This entry searches for the pressure at which the minimum direct gap of MgCdSn2O6 (R3) is 1.943 eV, allowing 0.020 eV. revPBE calculations in FLEUR MaX-R8.1 supply the values. These calculations start from structures relaxed earlier with PBE. For reference, the settings that can be run are 0, 4, 8 and 16 GPa. Values in between cannot be computed directly.

At 0 GPa the result is 1.795 eV. Only one direction is open now. The first run used the setting at the edge of the range and fell short, so the next run uses 8 GPa. Its result is 2.049 eV. From the last two runs, a linear estimate gives 4.7 GPa. The closest setting available is 4 GPa, and it gives 1.929 eV. The target of 1.943 eV is now met within the tolerance, so the search ends after three runs.